I want to find which of 13 crystals that contain magnesium has a maximum zone-centre phonon frequency without LO shift of 356 cm⁻¹, within 10 cm⁻¹. I calculate the maximum zone-centre phonon frequency without LO shift one candidate at a time with PBE in VASP. The candidates and their mean atomic masses, which are already known:

| candidate | mean atomic mass (u) |
|---|---|
| Li2Mg2Pb2O5 (P-3m1) | 50.63 |
| Mg4SiGe (R-3m) | 32.99 |
| Mg3GeO4 (Cmmm) | 26.19 |
| Mg2TiO4 (spinel) | 22.92 |
| MgZn3Se4 (Pm-3m) | 67.04 |
| Mg3ZnS4 (Cm) | 33.32 |
| Mg2BeCd2Te5 (R3m) | 92.04 |
| NaMgSb (P4/nmm) | 56.35 |
| BaMg2AsP (P4mm) | 58.37 |
| Mg5Cd (C2/m) | 38.99 |
| SrMgF4 (P4/mmm) | 31.32 |
| Mg3ZnO4 (Pmmm) | 25.29 |
| CaMg2N2 (P-3m1) | 23.34 |

The choice is guided by earlier results for crystals that contain magnesium, where a higher mean atomic mass has mostly come with a lower maximum zone-centre phonon frequency without LO shift.

1. The first run, on Mg2TiO4, gives 748 cm⁻¹.
2. Too high, so I move to a higher mean atomic mass and pick MgZn3Se4 (67.04 u). The result is 225 cm⁻¹.
3. Drawing a straight line through the two most recent results, the target corresponds to a mean atomic mass of roughly 55.99 u. Of the candidates left, NaMgSb (56.35 u) is nearest, and its result is 274 cm⁻¹.
4. Going by a straight line through the last two results, the target lies near a mean atomic mass of 38.46 u. The closest remaining candidate is Mg5Cd, at 38.99 u, which gives 254 cm⁻¹.
5. The result for Mg5Cd moved away from the target, against the rule of thumb, so the mean atomic mass is not all that counts. I continue the search. To bring the value up I go to a lower mean atomic mass: Mg3GeO4 at 26.19 u gives 535 cm⁻¹.
6. The last two results define a straight line that reaches the target at a mean atomic mass of about 34.34 u. Of the candidates not yet calculated, Mg3ZnS4 (33.32 u) is closest, and its result is 351 cm⁻¹.

This crystal meets the target within the tolerance, and I stopped after six runs.